The aim is to find which of 10 crystals that contain magnesium has a Debye temperature of 493.83 K, within 9.00 K. The Debye temperature is calculated for one candidate at a time with HSE06 in the unnamed code. Earlier calculations provide the mean nearest-neighbour distance of all candidates. They are collected in the table below.

```
candidate    structure  mean nearest-neighbour distance (Å)
MgAs2O6           C2/m                               1.7101
MgMnF6           Fm-3m                               1.8185
MgZnS2            P3m1                               2.3760
CaMgGaAgSe4        I-4                               2.5309
Y3MgN            Pm-3m                               2.6422
MgZnO2            P3m1                               1.9748
MgCdS2           P-4m2                               2.4784
BaMgAl3          I-4m2                               2.9021
Y3MgO            Pm-3m                               2.6164
Mg2Sc6N          Fm-3m                               2.4332
```

The candidates are crystals that contain magnesium. For such crystals that contain magnesium, earlier results link a larger mean nearest-neighbour distance with a lower Debye temperature in most cases. The choice relies on this link.

1. The first candidate is Y3MgN, with a Debye temperature of 385.92 K.
2. To bring the value up, MgZnS2 is calculated next, with a smaller mean nearest-neighbour distance of 2.3760 Å. It yields 351.53 K.
3. For MgZnS2, the result departs from the rule of thumb and moves away from the target. Factors besides mean nearest-neighbour distance play a role here. The search proceeds. Since the value is below the target, a crystal with a smaller mean nearest-neighbour distance is chosen next. This is MgMnF6 (1.8185 Å), which gives 529.06 K.
4. Joining the two most recent results by a straight line indicates a mean nearest-neighbour distance of about 1.9291 Å. Among those left, MgZnO2 (1.9748 Å) lies nearest and gives 498.77 K.

With this result the target of 493.83 K is met, and the search stops after four runs.